Here, 10 crystals of space group C2 that contain oxygen are candidates for a maximum zone-centre phonon frequency without LO shift of 967.11 cm⁻¹, with a tolerance of 10.00 cm⁻¹. Their maximum zone-centre phonon frequencies without LO shift are calculated singly with MACE-MPA-0+D3(BJ), run in MACE 0.3.16, until one fits.

Each candidate's mean atomic mass is known from the outset and appears in the table below.

| candidate | mean atomic mass (u) |
|---|---|
| LaScNb2O8 | 41 |
| Si3SnO8 | 28 |
| Cs2Ag2SiGeO6 | 57 |
| LaNb2AlO8 | 40 |
| LaAlSi2O7 | 30 |
| Na2BiSbO4 | 55 |
| LiInP2O6 | 28 |
| LaScTa2O8 | 56 |
| TiSi2SnO8 | 29 |
| LuInSi2O7 | 42 |

For crystals of space group C2 that contain oxygen, earlier work suggests a general tendency: where the mean atomic mass is higher, the maximum zone-centre phonon frequency without LO shift is mostly lower. The search makes use of this.

Beginning with LaNb2AlO8, the maximum zone-centre phonon frequency without LO shift is found to be 787.46 cm⁻¹.

Since the value is too low, the next candidate should have a lower mean atomic mass. Si3SnO8, with 28 u, gives 1122.69 cm⁻¹.

The result exceeds the target, and the search turns to a higher mean atomic mass. The choice is LaAlSi2O7, at 30 u, which yields 960.84 cm⁻¹.

With this value close to 967.11 cm⁻¹, the search has found its crystal after three runs.